The lattice thermal conductivity at 300 K is to be calculated, candidate by candidate, for 12 crystals that contain phosphorus until one matches 49 W/(m K) within 1 W/(m K). All runs use PBEsol in the unnamed code.

For all candidates, the mean atomic mass is available beforehand:

```
candidate           mean atomic mass (u)
Ga6SbAs4P (P3m1)                   72.56
AlGa4As2P3 (R3m)                   54.86
In6SbAs3P2 (P3m1)                  91.45
Al2In4As5P (P3m1)                  76.57
AlIn3As2P2 (R3m)                   72.90
CdSiP2 (I-42d)                     50.61
Ga2InSb2P (P3m1)                   88.13
AlGa3P4 (R3m)                      45.01
Al3Sb2P (Imm2)                     59.24
AlInP2 (Pmn2_1)                    50.94
AlGa2In2P5 (I-4m2)                 55.09
Al6As5P (P3m1)                     47.29
```

Prior data on crystals that contain phosphorus link a higher mean atomic mass with a lower lattice thermal conductivity at 300 K in most cases. This relation directs the search.

The first candidate is Al6As5P, with a lattice thermal conductivity at 300 K of 41 W/(m K). This is too low, so a crystal with a lower mean atomic mass follows: AlGa3P4, with 45.01 u. It gives 50 W/(m K). This is the crystal sought, and the search ends after two runs.